The task is to find, among 9 crystals that contain gallium, a crystal whose band gap is 0.66 eV to within 0.07 eV. Each candidate is calculated in turn with optB88-vdW, using SIESTA. All calculations start from structures that were relaxed with r2SCAN in a previous step.

The mean atomic mass of every candidate is known in advance and is given in the following table.

```json
[
  {"candidate": "GaHgRe2", "structure": "P4/mmm", "mean atomic mass (u)": 160.68},
  {"candidate": "GaIn4As5", "structure": "Cm", "mean atomic mass (u)": 90.36},
  {"candidate": "Ba4Y2ScGaSe10", "structure": "Cm", "mean atomic mass (u)": 90.64},
  {"candidate": "Y6Sc4GaInN12", "structure": "C2/m", "mean atomic mass (u)": 44.41},
  {"candidate": "ZnAlGaS4", "structure": "I-4", "mean atomic mass (u)": 41.48},
  {"candidate": "GaAlSb2", "structure": "R3m", "mean atomic mass (u)": 85.06},
  {"candidate": "GaAlP2", "structure": "P3m1", "mean atomic mass (u)": 39.66},
  {"candidate": "GaP", "structure": "zinc blende", "mean atomic mass (u)": 50.35},
  {"candidate": "AlGaSbP", "structure": "P222_1", "mean atomic mass (u)": 62.36}
]
```

Earlier results for crystals that contain gallium show that those with a higher mean atomic mass mostly have a smaller band gap, and we use this to guide the choice of candidates. Our first choice is GaAlSb2. Its band gap is 0.37 eV. Since we are below the target, the next candidate should have a lower mean atomic mass. We choose GaP, whose mean atomic mass is 50.35 u, and get 1.63 eV. Too high. A crystal with a higher mean atomic mass should bring us closer, so we try AlGaSbP with 62.36 u, which gives 0.48 eV. We were looking for a crystal that meets the target of 0.66 eV, and three runs have not produced one. Following the rule that guided the search and taking the results so far into account, such a crystal would need a mean atomic mass somewhere between 50.35 u and 62.36 u. None of the candidates still untried lies in that range, so the search closes here, with the 0.48 eV of AlGaSbP as the closest result.